The search looks among 14 crystals that contain gold for one with a longitudinal speed of sound of 3.402 km/s, within 0.030 km/s. Each candidate is calculated in turn with EAM in LAMMPS 22 Jul 2025. For each candidate, the mean nearest-neighbour distance was calculated earlier. These values appear below.

```
candidate     structure  mean nearest-neighbour distance (Å)
AgAu             P4/mmm                               2.8352
Fe2Ni2AuPt3        Pmm2                               2.5771
Fe2Ni3Au3         P-4m2                               2.6158
Au3Pb        Cu3Au type                               3.0502
AgAu3        Cu3Au type                               2.8749
TiAu4Pt4             Cm                               2.8068
Ag2Au2Pt           P2/c                               2.7936
CuAu7             Fm-3m                               2.8504
Fe3Ni8Au           Pmmm                               2.5027
AuPd             P4/mmm                               2.8155
Ag6AuPd          P4/mmm                               2.8539
TiAu8            I4/mmm                               2.8912
AuPt               R-3m                               2.8618
AuPd3              Cmmm                               2.7841
```

For crystals that contain gold, earlier results link a larger mean nearest-neighbour distance with a lower longitudinal speed of sound in most cases. The choice of the next candidate followed this rule. The search starts with Fe2Ni2AuPt3. The result is 4.061 km/s. This exceeds the target. AuPd3 is chosen next, since its mean nearest-neighbour distance of 2.7841 Å is larger. The result is 4.111 km/s. The value for AuPd3 moved away from the target, against expectation. The mean nearest-neighbour distance is therefore not the whole story. The search goes on. Since the result lies above the target, a crystal with a larger mean nearest-neighbour distance is taken next: Au3Pb, at 3.0502 Å, which gives 2.831 km/s. A straight line through the last two results puts the target at a mean nearest-neighbour distance of about 2.9315 Å. Of the remaining candidates, TiAu8 comes nearest, with 2.8912 Å. It gives 3.315 km/s. By a linear estimate, the target lies at a mean nearest-neighbour distance of about 2.8626 Å. The nearest candidate left is AuPt (2.8618 Å). It gives 3.522 km/s. The result is too high. The next crystal, AgAu3, has a larger mean nearest-neighbour distance of 2.8749 Å. It yields 3.395 km/s. This is the crystal that was looked for. No further crystals were checked.